The task is to find the share of N replaced by Cl at which the lattice parameter c of Zr3HfN4 (Imm2) reaches 5.54 Å, within 0.01 Å. Calculations with PBEsol in the unnamed code answer it. Settings are fixed in advance. They are 0, 6.25, 12.5 and 25 %, and runs are possible at these only.

A first calculation at 6.25 % gives 5.50 Å. The value is below the target. One run does not show which way to go. So a second run is made at 0 %, giving 5.46 Å. The last two runs define a straight line. It meets the target near 12.5 %. The run is made at 12.5 %, the nearest setting, and gives 5.54 Å. The result meets the target of 5.54 Å within the tolerance. The search stops after three runs.